We determine the strain along [010] under uniaxial stress for which the minimum direct gap of Ba2TaBiO6 (Pmm2) equals 3.39 eV within 0.01 eV, and we do so by running HSE06@PBE calculations in GPAW. The calculations use crystal structures that we relax beforehand with PBEsol. We can only run the calculations at -3, -2, -1 and 0 %.

The search starts at 0 %, where the result is 3.34 eV.

I start at one end of the range, and the result falls short. This leaves settings on one side only. With -1 %, the value becomes 3.36 eV.

The direction is right but the step is too small. At -3 %, further along, the result is 3.42 eV.

The last two runs suggest, by a straight line, that the target lies at about -2.0 %. We therefore run at -2 %, the closest available choice, and get 3.39 eV.

Since the value is within the tolerance, the search ends.